## Searching crystals of space group P-6m2 for a chosen maximum zone-centre phonon frequency without LO shift

Which of 10 crystals of space group P-6m2 has a maximum zone-centre phonon frequency without LO shift of 206 cm⁻¹, within 20 cm⁻¹? We calculate the maximum zone-centre phonon frequency without LO shift of one candidate at a time with PET-OMAD-S in UPET.

The mean atomic mass of every candidate is already known, as the table below lists.

```
candidate,mean atomic mass (u)
ZrHf3N4,85
ZrNb2RuN4,54
ZnCdAsCl,72
ScTaS2,73
Ru6WMo,111
Cu2BiSb,114
Lu2Sc2Si3,75
Al2CuAg,56
TiTaN2,64
LaSb2As3,101
```

Earlier data on crystals of space group P-6m2 suggest that the mean atomic mass and the maximum zone-centre phonon frequency without LO shift move apart: a higher mean atomic mass mostly comes with a lower maximum zone-centre phonon frequency without LO shift. The choice of candidates follows this.

ScTaS2 goes first, with a maximum zone-centre phonon frequency without LO shift of 409 cm⁻¹.

Too high. We turn to ZrHf3N4, whose mean atomic mass is higher at 85 u, and obtain 633 cm⁻¹.

ZrHf3N4 goes the wrong way, which shows that the mean atomic mass alone does not decide the outcome. We carry on. Since the value lies above the target, we choose Cu2BiSb for its higher mean atomic mass, 114 u. Its result is 211 cm⁻¹.

The result meets the target of 206 cm⁻¹, so this crystal is the answer.